Question: which of 10 crystals that contain germanium has a maximum zone-centre phonon frequency without LO shift of 417.4 cm⁻¹, within 30.0 cm⁻¹? The maximum zone-centre phonon frequency without LO shift is calculated with PET-MAD-S 1.6 in UPET, one candidate at a time. Below is the mean nearest-neighbour distance for each candidate, taken from earlier calculations.

| candidate | structure | mean nearest-neighbour distance (Å) |
|---|---|---|
| Ta3Si5Ge8 | Pmm2 | 2.431 |
| ZnGeN2 | Ima2 | 1.852 |
| Ge4Te3Se | Cm | 2.713 |
| Ge3SeS2 | I4/mmm | 2.698 |
| HgGeN2 | P3m1 | 1.940 |
| Si3Ge | P3m1 | 2.371 |
| ZrWGe4 | P2 | 2.660 |
| SiGe4Pb3 | P-43m | 2.566 |
| SiGe2Pb | P-4m2 | 2.519 |
| Ge7Pb | Pmm2 | 2.503 |

Among crystals that contain germanium, earlier results link the two properties. When the mean nearest-neighbour distance is larger, the maximum zone-centre phonon frequency without LO shift is mostly lower. The choice follows this.

The first candidate is SiGe2Pb. Its maximum zone-centre phonon frequency without LO shift comes out at 355.4 cm⁻¹.

The last result is too low. So a crystal with a smaller mean nearest-neighbour distance is next: Ge7Pb, with 2.503 Å. It gives 273.9 cm⁻¹.

For Ge7Pb the value went the wrong way. The rule of thumb failed here. The mean nearest-neighbour distance is not the only factor. The search continues. Since the result is too low, the next candidate has a smaller mean nearest-neighbour distance. This is Ta3Si5Ge8, with 2.431 Å. Its result: 397.9 cm⁻¹.

The tolerance is met, so this is the crystal we wanted.